The goal is a volume per atom of 14.38 Å³, within 0.90 Å³. We test 12 crystals of space group C222 one by one, using PBE in VASP. The table lists the mean atomic mass of each candidate, which is already known.

```
candidate     mean atomic mass (u)
HfVGe2O8                        42
Hf2GeO6                         58
HfTi2O6                         41
MgFeNi2B2                       37
ZrHf2TiSe8                      94
ZnCd3HgTe4Se                   119
Ti2GeO6                         29
Ta2CrSi6                        65
Cd6Te4SeS                      108
Ti3TaSi8                        46
Cr2MoSi6                        41
Zr2GeO6                         39
```

Among crystals of space group C222, those with a higher mean atomic mass mostly have a larger volume per atom, according to earlier results. The search uses this trend. A first calculation, for ZnCd3HgTe4Se, gives 33.59 Å³. This is too high, so a crystal with a lower mean atomic mass is next: Ti3TaSi8, with 46 u. It gives 14.27 Å³. The tolerance is met. The search is complete after two runs.